At which biaxial strain in the (0001) plane does the density of C (R-3m) come to 2.293 g/cm³, within 0.008 g/cm³? Calculations with rev-vdW-DF2, carried out in VASP 6.6.1, are used to answer this. Calculations can be carried out only at the following settings: -0.75, 0, +0.75 and +1.5 %.

At 0 %, the first calculation yields 2.279 g/cm³.

It is known that stretching a crystal usually lowers its density. As the value so far is too low, the next setting lies on the side this indicates, and the run at -0.75 % gives 2.317 g/cm³. Neither -0.75 % nor 0 % gives a result within the tolerance, although the target of 2.293 g/cm³ lies between them and they are neighbours among the available settings. The nearer one is 0 %, with 2.279 g/cm³. By linear interpolation, the target would be reached at about -0.28 %.